The task: find one of 12 crystals of the NiAs type whose shear modulus is 224 GPa, within 8 GPa. We calculate candidates one by one with PET-OMAD-S in UPET.

The table below shows the volume per atom for each candidate, taken from earlier calculations.

| candidate | volume per atom (Å³) |
|---|---|
| BaO | 20.15 |
| VP | 12.87 |
| InAu | 21.97 |
| ScN | 11.51 |
| RhBi | 20.55 |
| VN | 8.40 |
| ScSe | 19.91 |
| InP | 20.74 |
| InN | 12.97 |
| PtPb | 21.96 |
| WN | 10.04 |
| VAs | 14.68 |

Earlier results for crystals of the NiAs type show that those with a larger volume per atom mostly have a lower shear modulus. We use this to guide the choice. VAs goes first. It gives 98 GPa. This is too low. So we pick a crystal with a smaller volume per atom: WN, with 10.04 Å³. It gives 220 GPa. This is within the tolerance of the target, and the search stops after two runs.